The target is a volume per atom of 17.012 Å³ for TaW (Cmmm), within 0.004 Å³. I varied the strain along [001] under uniaxial stress and calculated each setting with PBE in VASP 6.6.1. I can only run it at -2.25, -1.5, -0.75 and 0 %.

I started at 0 %. That gives 17.043 Å³. The current value is too high. The relevant fact here is that stretching a crystal usually gives it more volume. Following it, the next setting is −0.75 %. That run gives 17.013 Å³. That is within the tolerance, so the search stops here.